# Target Fermi velocity of SnPbPF (Amm2): scan over pressure

The question was at which pressure the Fermi velocity of SnPbPF (Amm2) would come to 5.566 ×10⁵ m/s, with a tolerance of 0.030 ×10⁵ m/s. Calculations with PBEsol in VASP were used to answer it. Only the settings 0, 1, 2 and 4 GPa were accessible to the calculations.

We started at 0 GPa, which gave 5.337 ×10⁵ m/s. The opening run sat at one end of the range of settings, and its result was too low. That left settings on one side only, and the run at 2 GPa that followed gave 5.700 ×10⁵ m/s.

Drawing a straight line through the last two results gave about 1.3 GPa for the target. The run at 1 GPa, the nearest possible setting, gave 5.553 ×10⁵ m/s. That result was close enough to 5.566 ×10⁵ m/s, so the search stopped after three runs.